The task is to find the share of F replaced by H at which the Poisson's ratio of CsF (rock salt) reaches 0.313, within 0.006. We answer it with PBEsol calculations in VASP 6.6.1. Calculations are available only at 0, 25, 50, 75 and 100 %, so the answer has to be chosen from among these settings.

The first run, at 75 %, gives 0.235. The value is below the target, but one run alone does not show the direction, so we try 50 % next and obtain 0.267. A straight line through the last two runs reaches the target at about 14 %. The nearest available setting is 25 %, which gives 0.292. Taking the last two runs as points on a straight line puts the target at roughly 4 %. Running at 0 %, as near to that as the settings allow, gives 0.315. This is within the tolerance, so the search ends here after four runs.

In order of execution, the runs just described are summarised below.

```
share replaced (%)  Poisson's ratio
75                            0.235
50                            0.267
25                            0.292
0                             0.315
```